The density of ReWMo2S8 (P-6m2) as a function of biaxial strain in the (0001) plane

A series of PBE+D3(BJ) calculations in GPAW was undertaken to establish the biaxial strain in the (0001) plane at which the density of ReWMo2S8 (P-6m2) lies within 0.020 g/cm³ of 6.712 g/cm³. The runs are restricted to -1.2, 0, +1.2 and +2.4 %, and no other settings are available.

The initial run was made at 0 % and produced 6.602 g/cm³. It is established that stretching a crystal usually lowers its density. Given that the value so far is too low, the next setting to examine is -1.2 %, and its result is 6.717 g/cm³. The tolerance is met, and the search is accordingly closed.